Goal: find, among 12 crystals of space group P-43m, a crystal with a maximum zone-centre phonon frequency without LO shift of 588 cm⁻¹, within 9 cm⁻¹. We run MACE-MPA-0 in MACE on one candidate at a time.

From earlier calculations we already know the mean nearest-neighbour distance for every candidate. The table lists them.

| candidate | mean nearest-neighbour distance (Å) |
|---|---|
| NaSrIn3P4 | 2.67 |
| Hg3Sb2P4 | 2.67 |
| Na3LiCl4 | 2.55 |
| KMnCu3S4 | 2.31 |
| Si3Ge4Sn | 2.45 |
| Y2Mg3Bi4 | 3.02 |
| Zr3HfS8 | 2.54 |
| Si3P4 | 2.28 |
| Cd4Cu4AsP3 | 2.61 |
| GdY3Ni4Sb4 | 2.76 |
| Ta4GeC3 | 2.16 |
| Al4Sb3P | 2.52 |

In crystals of space group P-43m, the trend from earlier results is that the maximum zone-centre phonon frequency without LO shift is mostly lower where the mean nearest-neighbour distance is larger. We'll let that guide the choice.

Our first calculation is for NaSrIn3P4, and it gives 351 cm⁻¹.

Since the result is below the target, we pick Ta4GeC3 with its smaller mean nearest-neighbour distance of 2.16 Å. That gives 591 cm⁻¹.

This one meets the target of 588 cm⁻¹ within the tolerance, which makes it the crystal we were after.